The target is a film height of 11.04 Å for Ge2BiSb3Te8 (single layer), within 0.01 Å. The setting to vary is biaxial strain in its plane. Each run uses r2SCAN in VASP. The settings at which a calculation may be performed are restricted to 0, +0.75, +1.5 and +2.25 %.

At +1.5 %, the first run yields 11.10 Å. Too high so far. One point cannot show the trend. The next run is at +2.25 %, and it gives 11.04 Å. This result is within the tolerance. In total the search used two runs.